Candidates from a set of 12 crystals of three elements are calculated in turn, with PBE in VASP, until one has a Debye temperature within 20.00 K of 410.34 K. Earlier calculations provide the following volume per atom for the candidates.

```
candidate,structure,volume per atom (Å³)
Li2ZrN2,P-3m1,10.23
BaMg4Si3,P4/mmm,23.02
LuYO3,P3m1,13.22
Zn5TeC2,P-62m,17.09
GeSnO3,cubic perovskite,13.34
Pd2TeSe,P-6m2,20.44
Ga2InN3,Immm,10.92
In4Sb3P,P-43m,33.76
NaMnF3,cubic perovskite,14.72
Zn4TeSe3,P-43m,25.04
Al3PN2,P3m1,13.47
NbGe2Sn,P-4m2,28.16
```

Earlier results for crystals of three elements show that those with a larger volume per atom mostly have a lower Debye temperature. This guides the choice.

The calculation for Zn4TeSe3, the first candidate, yields 253.22 K. The value lies below the target. Next comes Zn5TeC2, which has a smaller volume per atom, namely 17.09 Å³, and gives 299.14 K. A value below the target calls for a smaller volume per atom. The choice is LuYO3, whose volume per atom is 13.22 Å³, and its result is 323.12 K. Since the value is too low, the search moves to a smaller volume per atom. Li2ZrN2, with 10.23 Å³, gives 775.24 K. A value above the target calls for a larger volume per atom. The choice is Ga2InN3, whose volume per atom is 10.92 Å³, and its result is 568.17 K. The search yields no result. By the rule of the search and the values obtained so far, the required volume per atom is between 10.92 Å³ and 13.22 Å³. The candidates not yet tried all fall outside this range. The closest value, 323.12 K, belongs to LuYO3.